Calculations with r2SCAN in the unnamed plane-wave code are used to search 15 crystals that contain zirconium for a mean nearest-neighbour distance of 2.65 Å, within 0.03 Å. One candidate is calculated at a time.

The mean atomic masses of the candidates are known beforehand and are tabulated below.

```
candidate,structure,mean atomic mass (u)
ZrTa6C7,Immm,90
ZrHfTi2MoN5,Cm,53
Zr2TiO6,Immm,36
ZrNbN2,P4/nmm,53
ZrHfSiGe,Pmma,93
KLaZr2O6,Fm-3m,46
ZrTiV2Co4Si4,Pm,49
ZrHfN2,P-6m2,74
Zr3Si,P4_2/n,75
Zr3HfNb4N8,P-6m2,58
ZrNb5N6,P-6m2,53
Ca3ZrHf2N6,C2/m,54
ZrRu3,Cu3Au type,99
ZrCu,Cmcm,77
ZrHfTi2O8,Pmmm,41
```

Previous results for crystals that contain zirconium suggest that a higher mean atomic mass is mostly accompanied by a larger mean nearest-neighbour distance. The next candidate is chosen on this basis. A first calculation, for ZrHfSiGe, gives 2.72 Å. With the result too high, a candidate with a lower mean atomic mass is selected, namely ZrCu at 77 u. It yields 2.64 Å. This crystal matches the target of 2.65 Å within the tolerance. The search ends after two runs.